Which of the crystals that contain gallium has the wanted minimum direct gap: work so far

We are looking for a crystal among 12 crystals that contain gallium whose minimum direct gap is 3.042 eV, to within 0.060 eV. Each candidate is calculated with PBE0@PBE in GPAW 26.7.0, one after the other. The crystal structures were relaxed beforehand with r2SCAN, a different method from the one used for these values.

The following table lists the mean atomic mass of each candidate, known before the search.

```
candidate,structure,mean atomic mass (u)
Ga3AlN4,Cm,37
Ga6AsP5,P3m1,54
GaAlP2,P-4m2,40
GaAgSeS,I2_12_12_1,72
GaAlP2,Cm,40
Al2GaInN4,Cm,37
Ga3As2P,Cc,65
Ga4As3P,Amm2,67
Ga2HgTe4,I-4,121
AlGa2As2P,Cm,58
Al3Ga5As8,Cm,64
CaGaGeH,P3m1,46
```

Earlier results for crystals that contain gallium show that those with a higher mean atomic mass mostly have a smaller minimum direct gap. We use this to guide the choice of candidates.

1. The search begins with Al3Ga5As8, with a minimum direct gap of 2.216 eV.
2. That is too low, so the next candidate should have a lower mean atomic mass. We chose Al2GaInN4, whose mean atomic mass is 37 u, and it gives 3.724 eV.
3. Drawing a straight line through the last two results, we expect the target at a mean atomic mass of roughly 49 u. CaGaGeH, with 46 u, is the nearest remaining candidate and gives 2.237 eV.
4. This falls short of the target. A candidate with a lower mean atomic mass is needed, and GaAlP2 (P-4m2), with a mean atomic mass of 40 u, gives 3.005 eV.

With this value inside the tolerance, the search is complete and this crystal is the answer.